We search 14 crystals that contain nitrogen for one with a density of 1.947 g/cm³. A deviation of up to 0.100 g/cm³ is accepted. Each candidate is calculated in turn with rVV10 in the unnamed code.

The following table gives one known value per candidate, the mean atomic mass.

```
candidate,structure,mean atomic mass (u)
CoBN2,P-6m2,24
MoBrN,P-6m2,63
H6C14SN2OF2,P-1,11
CuH12C4N20Cl2,P4nc,12
H4CSN2,Pmc2_1,10
H2C8SNF3,P-1,13
H7C14BrN2,P-1,12
AlBN2,C2/m,16
TeH4CN2,P2_1/c,21
GaB3P2N2,Pmm2,24
B2AsN,C2/m,28
NiBN2,P-6m2,24
H3C4S2NO,P-1,13
CuH12C4Br2N20,P4nc,14
```

Earlier results for crystals that contain nitrogen show a pattern. Those with a higher mean atomic mass mostly have a higher density. This guides our choice among them. The first candidate is H6C14SN2OF2. Its density comes out at 1.684 g/cm³. The value lies below the target. So the next candidate should have a higher mean atomic mass. We take H2C8SNF3, whose mean atomic mass is 13 u. The result is 1.907 g/cm³. This is within the tolerance of the target. This crystal is the one we were looking for.